Aim of this experiment: find, among 15 crystals with the cubic perovskite structure, one with a lattice parameter a of 4.0958 Å (tolerance 0.0600 Å). Method: PET-OMat-S in UPET, one candidate after the other.

We already know the mean atomic mass of all candidates, as listed here.

| candidate | mean atomic mass (u) |
|---|---|
| LiSrH3 | 20 |
| BaTiO3 | 47 |
| BaTaO3 | 73 |
| SrTiO3 | 37 |
| ZnCuH3 | 26 |
| CsHgCl3 | 88 |
| KBiO3 | 59 |
| YCrO3 | 38 |
| PbTiO3 | 61 |
| SrCoO3 | 39 |
| CsHgBr3 | 115 |
| SrRuO3 | 47 |
| CaVO3 | 28 |
| CsHgF3 | 78 |
| BaNbO3 | 56 |

Earlier results for crystals with the cubic perovskite structure show that those with a higher mean atomic mass mostly have a larger lattice parameter a. This guides the choice of the next candidate.

For PbTiO3, the first candidate, the lattice parameter a is 3.9708 Å.

The result is below the target. We therefore choose a candidate with a higher mean atomic mass, namely BaTaO3 (73 u), and obtain 4.1269 Å.

This crystal is therefore the one we were looking for, and the search ends after two runs.